Which of the sheets that contain silicon has the required band gap

Using PBE in GPAW, we calculate the band gap of 9 sheets that contain silicon one by one until we find a value within 0.10 eV of 2.40 eV. The table below lists the mean nearest-neighbour distance of each candidate, taken from earlier calculations.

```
candidate,mean nearest-neighbour distance (Å)
Si4Ge2As3P3,2.3470
Si3GeC4,1.8013
SiSe2,2.4853
SiP,2.2825
VSiSnC,2.1084
Si6As5P,2.3576
SiTe2,2.7256
CdSiTe2Se,2.7807
SiS2,2.1491
```

Among sheets that contain silicon, a larger mean nearest-neighbour distance has mostly gone with a smaller band gap in earlier results, and this guides which candidate to try next.

1. Starting with SiP, we obtain 1.90 eV.
2. Too low. We move to a crystal with a smaller mean nearest-neighbour distance, namely VSiSnC (2.1084 Å), which gives 0.00 eV.
3. The result for VSiSnC moved away from the target, against the rule of thumb, so mean nearest-neighbour distance is not all that counts. The search continues. Since the value is too low, the next choice is Si3GeC4, whose mean nearest-neighbour distance of 1.8013 Å is smaller. It yields 2.38 eV.

That meets the requirement, and this crystal is the one the search was after. The search took three runs.